Finding the biaxial strain in the (001) plane that gives Sn (diamond) a chosen strain normal to the plane

The aim is to find the biaxial strain in the (001) plane at which Sn (diamond) has a strain normal to the plane of 0.55 %, within 0.10 %. The runs use PBEsol in VASP 6.6.1. Runs can be made at -1, -0.5, +0.5 and +1 % only.

At +1 %, the first result is -1.04 %. The last result was too low. In general, a crystal that is stretched in a plane usually gets thinner across it. This led to +0.5 % as the next setting, with a result of -0.52 %. By a linear estimate, the target lies at about -0.53 %. The run is made at -0.5 %, the nearest possible setting. It yields 0.53 %. This is close enough to the target. The search took three runs in all.